Calculations with PBE in VASP were performed for one candidate at a time, to identify which of 8 crystals that contain chlorine has a density of 6.3 g/cm³ within 0.1 g/cm³.

Each candidate is listed below with its mean atomic mass, which was available before the search.

```
candidate             mean atomic mass (u)
ScPtCl4 (P4/mmm)                        64
LiCl (P4_2/mnm)                         21
NaCl (zinc blende)                      29
Cu2Cl (antifluorite)                    54
Sr3Cl (Cu3Au type)                      75
B3N2Cl (P-4m2)                          16
Y2SiClF (P3m1)                          52
HoAuCl4 (F-43m)                         84
```

Within crystals that contain chlorine, earlier results link a higher mean atomic mass to a higher density in most cases. The candidates were chosen on this basis.

1. The calculation for Y2SiClF, taken first, yields 3.2 g/cm³.
2. Too low. Moving to a higher mean atomic mass, the next candidate is Sr3Cl (75 u), which yields 2.6 g/cm³.
3. Against the rule of thumb, Sr3Cl lies further from the target. Other factors than the mean atomic mass evidently matter. The search continues. To raise the result, a candidate with a higher mean atomic mass was selected: HoAuCl4, with 84 u. It gives 6.3 g/cm³.

With this result within the tolerance, the search is complete. It required three runs.